## The formation energy of crystals that contain tantalum: picking a crystal that meets a target

Our goal is a crystal with a formation energy of -0.3257 eV/atom, allowing 0.0500 eV/atom either way. There are 13 crystals that contain tantalum to choose from, and each calculation, done with PW91 in Quantum ESPRESSO, covers one of them. For each candidate, the mean nearest-neighbour distance is known from earlier calculations and is shown in the table.

| candidate | structure | mean nearest-neighbour distance (Å) |
|---|---|---|
| HfTaCN | P4/mmm | 2.2497 |
| TaVMo | P3m1 | 2.6901 |
| TaInS2 | P-6m2 | 2.5888 |
| TiTaSi2 | Pmmm | 2.5979 |
| ScTaS2 | P-6m2 | 2.5081 |
| TaAs | P-62m | 2.5367 |
| TaN | P-62m | 2.0910 |
| TaWMo | P3m1 | 2.7664 |
| TaW | Cmmm | 2.7936 |
| Ta2Si3Ge | Amm2 | 2.7121 |
| ZrTaC2 | P4/mmm | 2.2830 |
| TaW | R-3m | 2.7871 |
| ZrTaC2 | P-6m2 | 2.2702 |

To choose the next candidate, we use a trend from earlier results for crystals that contain tantalum: where the mean nearest-neighbour distance is larger, the formation energy is mostly higher too.

Our first calculation is for TaW (R-3m), and it gives a formation energy of 0.3174 eV/atom.

Since the result exceeds the target, the next candidate has a smaller mean nearest-neighbour distance. This is ScTaS2 (2.5081 Å), which gives -0.9991 eV/atom.

A straight line through the last two results puts the target at a mean nearest-neighbour distance of about 2.6508 Å. Of the remaining candidates, TaVMo comes nearest (2.6901 Å), and it gives -0.0594 eV/atom.

The last two results define a straight line that meets the target at a mean nearest-neighbour distance of around 2.6385 Å. The nearest remaining crystal is TiTaSi2 (2.5979 Å), which gives -0.3578 eV/atom.

The result is close enough, so the search can stop here with this crystal.